The task is to find the strain along [100] under uniaxial stress at which the mean nearest-neighbour distance of W3Mo2Si10 (Fmmm) reaches 2.590 Å, within 0.001 Å. We answer it with PBEsol calculations in VASP 6.6.1. Calculations are available only at 0, +1.5, +3 and +4.5 %, so the answer has to be chosen from among these settings.

The search opens with a run at +4.5 %, which gives 2.573 Å. We started at one end of the available settings, and the value there is too low. Only the settings on the opposite side can help, so the next run uses +1.5 % and yields 2.583 Å.

On a straight line through the last two points, the target lies at about -0.6 %. The closest setting we can use is 0 %, and there the result is 2.590 Å. The result agrees with 2.590 Å to within the tolerance, and no further runs are needed.